# Using biaxial strain in the (0001) plane to steer MoC (WC type) toward a chosen Fermi velocity

We look for the biaxial strain in the (0001) plane that brings the Fermi velocity of MoC (WC type) to 5.850 ×10⁵ m/s, within 0.006 ×10⁵ m/s, calculating each setting with SCAN in GPAW 26.7.0. Only the settings -0.75, 0, +0.75 and +1.5 % are available, so the search is limited to these values.

First setting: 0 %. Result: 5.829 ×10⁵ m/s. Too low so far. To learn which way to move, we add a run at +0.75 %, which gives 5.806 ×10⁵ m/s. From the last two runs, a linear estimate points to -0.68 %. Rounding to the nearest available setting, we run at -0.75 % and obtain 5.848 ×10⁵ m/s. The result matches the target within the tolerance, so we stop here.